# Finding a wanted density among crystals of four elements

My question here is which of 13 crystals of four elements reaches a density of 12.076 g/cm³, with a tolerance of 0.300 g/cm³. I answered it by calculating candidates one after another with PBE in GPAW.

I list here the mean atomic mass of the candidates, a quantity already available for all of them.

| candidate | structure | mean atomic mass (u) |
|---|---|---|
| Zn6Hg2SeS7 | P3m1 | 69 |
| HfTiSiC | Pmc2_1 | 67 |
| Fe2SbAsS2 | Pc | 62 |
| Ba2Sn2Te3Se3 | P-6m2 | 113 |
| Zn2CdSeS2 | Imm2 | 64 |
| Ba2HfMnO6 | P4/mmm | 60 |
| Na2GeSnO4 | P-6m2 | 38 |
| HfTa2Nb4N7 | C2/m | 72 |
| ZrTi2GeO8 | Imm2 | 32 |
| HfZn2SnO6 | R3 | 52 |
| NbAlW3N5 | P3m1 | 74 |
| CaZrGa2Pb2 | Amm2 | 114 |
| CoNi2RuSi8 | Cmmm | 42 |

My choice is guided by earlier results for crystals of four elements, in which those with a higher mean atomic mass mostly also show a higher density. The first candidate is HfTa2Nb4N7, with a density of 10.964 g/cm³. Since the value falls short of the target, the next candidate should have a higher mean atomic mass. I chose NbAlW3N5 (74 u) and obtained 12.056 g/cm³. With this, I have found the crystal sought. The search took two runs.